We search 15 crystals that contain zinc for one with an effective hole mass of 0.9 mₑ to within 0.1 mₑ. Candidates are calculated one after another using PBE in CP2K. Relaxation of the crystal structures had been carried out earlier, with PBEsol.

Values of the minimum direct gap are already available for all candidates from earlier calculations and are summarized in the following table.

| candidate | structure | minimum direct gap (eV) |
|---|---|---|
| Mg6ZnS7 | R-3m | 2.28 |
| Zn8Cd2TeSeS8 | Pm | 0.63 |
| Zn3CdS4 | P3m1 | 1.63 |
| ZnCd2SeS2 | P3m1 | 0.71 |
| La2ZnSiO6 | P4/mmm | 2.52 |
| ZnCdSeS | P3m1 | 1.22 |
| Mg3Zn2O5 | R-3m | 2.83 |
| Zn5PbS6 | P3m1 | 1.08 |
| ZnCdGeSnO6 | R3 | 1.64 |
| LiZnPO4 | I-4 | 5.22 |
| CaZnCd2O4 | P3m1 | 0.51 |
| Mg6ZnO7 | R-3m | 3.50 |
| MgZnSn2O6 | R3 | 2.08 |
| ZnCdBi4Se8 | C2 | 0.36 |
| Zn2CdS3 | P3m1 | 1.48 |

Among crystals that contain zinc, a larger minimum direct gap has mostly gone together with a larger effective hole mass in earlier results, and the choice of candidates is guided by this.

For Zn8Cd2TeSeS8, the first candidate, the effective hole mass comes out as 0.3 mₑ. This is too low, so a crystal with a larger minimum direct gap comes next: Zn3CdS4, whose minimum direct gap is 1.63 eV. It gives 0.5 mₑ. From the last two results, a linear estimate suggests a minimum direct gap of about 3.63 eV. We therefore calculate Mg6ZnO7, whose minimum direct gap of 3.50 eV is the closest left, and obtain 1.5 mₑ. A linear estimate from the last two results places the target near a minimum direct gap of 2.38 eV. The closest remaining candidate is Mg6ZnS7 (2.28 eV), which yields 0.9 mₑ. With this result, the crystal sought has been found, after four runs in total.